Which of 10 crystals of space group I4/mmm has a longitudinal speed of sound of 5.7 km/s, to within 0.2 km/s? To answer this, the longitudinal speed of sound is calculated for one candidate at a time, with MACE-MPA-0 in MACE. The mean atomic mass of each candidate is known already. The values are these:

```
candidate   mean atomic mass (u)
Sc5MnAl2C2                  35.8
NbAl5Ir2                    76.5
Ti2Nb2CN3                   41.9
BaPd2P2                     82.4
Ge3Te2S                     84.2
La2P                       102.9
Sn3Te2S                    107.2
Ba2HfTe4                   137.7
Co3Ni                       58.9
Pb3Te2S                    151.5
```

For crystals of space group I4/mmm, previous results indicate that the longitudinal speed of sound is mostly lower where the mean atomic mass is higher. The search makes use of this when choosing the next crystal. For the first candidate, Co3Ni, the longitudinal speed of sound comes out at 6.4 km/s. As the result lies above the target, the next choice is NbAl5Ir2, with a higher mean atomic mass of 76.5 u. It gives 5.7 km/s. This crystal meets the requirement, and the search is complete.